Calculations with PBEsol in the unnamed code were used to establish at which share of S replaced by Se the density of Cu2HgSiS4 (I-42m) comes to 6.128 g/cm³, with a tolerance of 0.050 g/cm³. Runs can be carried out at 0, 25, 50, 75 and 100 % and at no other settings.

An initial calculation at 25 % resulted in 5.642 g/cm³. The value falls short of the target, and with a single point the direction of change is unknown. A second calculation at 75 % gave 6.125 g/cm³. This is within the tolerance of the target, and the search was ended after two runs.